# A target density among crystals of space group Cm that contain phosphorus

The task is to find which of 11 crystals of space group Cm that contain phosphorus has a density of 4.365 g/cm³, within 0.090 g/cm³. The density is calculated for one candidate at a time, with SevenNet-l3i5+D3(BJ) in SevenNet. The mean atomic mass is already known for every candidate and is listed below:

| candidate | mean atomic mass (u) |
|---|---|
| AlGaIn2P4 | 56.3 |
| AlGa3As2P2 | 56.0 |
| AlGa6InAs6P2 | 67.0 |
| KPTeH2O3 | 31.0 |
| Ga4InAs4P | 72.4 |
| AlIn2AsP2 | 65.6 |
| KPH2SO3 | 19.0 |
| KPH2SeO3 | 24.9 |
| Al3In5As4P4 | 67.4 |
| AlIn4As4P | 81.7 |
| AlGa4As4P | 63.7 |

Since earlier results for crystals of space group Cm that contain phosphorus show that a higher mean atomic mass mostly comes with a higher density, we choose the next candidate with this in mind. For the first candidate, AlGa6InAs6P2, the calculation gives 4.887 g/cm³. The result is too high, so we pick AlGa3As2P2, which has a lower mean atomic mass of 56.0 u. Its calculation gives 4.355 g/cm³. The search is thus finished after two runs, since this crystal is the one we set out to find.